**Search over strain along [100] under uniaxial stress for a target density in Ta2WMoP4 (Pmm2)**

At which strain along [100] under uniaxial stress does the density of Ta2WMoP4 (Pmm2) reach 10.512 g/cm³, within 0.005 g/cm³? Calculations with r2SCAN in VASP answer this. Sampling is restricted to -1, -0.5, 0, +0.5 and +1 %, with nothing in between.

With +0.5 % as the starting point, the value is 10.502 g/cm³.
The value so far is too low. Since stretching a crystal usually lowers its density, the next run moves to -0.5 %, which gives 10.551 g/cm³.
With the target between the values at -0.5 % and +0.5 %, the next run at 0 % gives 10.526 g/cm³.
The search ends without a match. Results for 0 % and +0.5 %, which are neighbours among the available settings, lie on either side of 10.512 g/cm³, yet both fall outside the tolerance. The nearer one is +0.5 %, with 10.502 g/cm³. Linear interpolation puts the target at roughly +0.29 %.

For reference, every run from the steps above is collected here, in order.

| strain (%) | density (g/cm³) |
|---|---|
| 0.5 | 10.502 |
| -0.5 | 10.551 |
| 0 | 10.526 |